A hunt through films with (100) faces that contain phosphorus for a target work function

Which of 11 films with (100) faces that contain phosphorus has a work function of 4.07 eV, within 0.05 eV? To find out, we calculate the work function with PBEsol in VASP 6.6.1, one candidate at a time.

The mean nearest-neighbour distance of every candidate is known from previous calculations. Here they are:

```
candidate	crystal structure	film	mean nearest-neighbour distance (Å)
Sr2CdSnP2(100)	–	9 Å, Cd at the surface	2.5929
W3SbP2(100)	–	8 Å, Sb at the surface	2.5111
FeCo2WP2(100)	Pmn2_1	3.6 Å	2.2737
Mn2CoNiP2(100)	Pmn2_1	6.8 Å	2.2241
CaNiAgP2(100)	I-4m2	4.0 Å	2.4091
P3N5(100)	Imm2	6.5 Å	1.6336
CaPd2P2(100)	I4/mmm	6.2 Å	2.4274
RuP(100)	Pnma	8.2 Å	2.3119
MnP(100)	Pnma	5.1 Å	2.2724
Ga5SbP4(100)	I-4m2	5.9 Å	2.3750
BaCu2AsP(100)	I4mm	8.2 Å	2.5070
```

For films with (100) faces that contain phosphorus, earlier results show that mean nearest-neighbour distance and work function tend to move in opposite directions: a larger mean nearest-neighbour distance mostly means a smaller work function. We use this to pick the next candidate.

The first candidate is Mn2CoNiP2(100), with a work function of 4.66 eV. That is too high, so the next pick has a larger mean nearest-neighbour distance: CaPd2P2(100), at 2.4274 Å. It gives 4.08 eV. This crystal fits the target of 4.07 eV, and the search ends here.